The target is a mean nearest-neighbour distance of 2.156 Å for TaNb2WC2 (P3m1), within 0.001 Å. The setting to vary is the biaxial strain in the (0001) plane. Each run uses PBE in VASP 6.6.1. The available settings are -3, -2, -1 and 0 %. No others can be used.

At 0 %, the first run yields 2.172 Å. The value so far is too high. We know that stretching a crystal usually moves its atoms apart. The next setting is therefore −2 %. It gives 2.156 Å. That lies within the tolerance. The search took two runs.